**ZrTi (CsCl type): adjusting pressure to reach a required lattice parameter a**

The task is to find the pressure at which ZrTi (CsCl type) has a lattice parameter a of 3.24 Å, to within 0.01 Å. Calculations with PBEsol, run in SIESTA, are used for this. For this question, the available settings are 0, 5, 10 and 15 GPa only.

A first calculation at 0 GPa gives 3.38 Å. The value so far is too high. Since pressure usually shortens the lattice parameters, the next setting is 10 GPa, which gives 3.28 Å. The last two results, joined by a straight line, meet the target at about 14.0 GPa. At 15 GPa, the available setting closest to this, the result is 3.24 Å. This meets the target of 3.24 Å within the tolerance. The search is complete.